Finding a crystal with a set formation energy among crystals that contain titanium

Our task is to find, among 11 crystals that contain titanium, a crystal whose formation energy is -1.4290 eV/atom, within 0.1000 eV/atom. Each candidate is calculated in turn with PBEsol, using Quantum ESPRESSO. Earlier calculations give the following values of volume per atom for the candidates.

```
candidate	structure	volume per atom (Å³)
Rb2Ti2Cu2P3N	Fmm2	22.19
BaSrTiO4	I4mm	14.28
Hf2TiSiO8	Imm2	10.75
LiTi2N3	Cmcm	10.95
Ti8Cr	I4/mmm	15.92
TiPt3	Cu3Au type	14.78
Hf5TiMo2N4	C2	14.04
Ca2TiNbO6	Pmm2	12.14
TiSi	P6_3/mmc	20.03
TiNbC	P3m1	13.22
Ti2N2O	I4/mmm	13.93
```

Among crystals that contain titanium, a larger volume per atom has mostly gone together with a higher formation energy in earlier results, and this guides our choice. We begin with Ti8Cr, for which the calculation gives 0.0837 eV/atom. The result is above the target. We therefore try LiTi2N3, with a smaller volume per atom of 10.95 Å³, and obtain -1.4966 eV/atom. The search is finished, since this crystal comes close enough to -1.4290 eV/atom. It took two runs.